The search concerns which of 11 crystals that contain technetium has a formation energy of −0.481 eV/atom to within 0.100 eV/atom. Candidates are evaluated one by one using PBE+U in VASP 6.6.1. The following table lists the candidates together with their volume per atom, taken from earlier calculations.

| candidate | structure | volume per atom (Å³) |
|---|---|---|
| Co2TcO4 | Imma | 11.32 |
| Eu2ReTc3 | P6_3/mmc | 19.26 |
| Ba2MnTcO6 | I4/mmm | 13.89 |
| EuTcGe | Pnma | 20.68 |
| GdAl8Tc4 | I4/mmm | 16.35 |
| VMnTc2O8 | Cmcm | 10.93 |
| Gd2GaTc | P6_3cm | 22.74 |
| Fe2Tc2O7 | I4_1/amd | 11.58 |
| Ho2FeTcO6 | I4/m | 12.09 |
| Ni2Tc2O7 | I4_1/amd | 11.31 |
| Gd2Mg17Tc4 | I-42m | 22.37 |

Among crystals that contain technetium, a higher formation energy has mostly been found together with a larger volume per atom in earlier work. The selection is guided accordingly.

1. Co2TcO4 is calculated first and gives −1.536 eV/atom.
2. A larger volume per atom is sought next because the value is too low, and GdAl8Tc4, with a volume per atom of 16.35 Å³, gives −0.432 eV/atom.

This result is within the tolerance, so this crystal was identified as the one sought.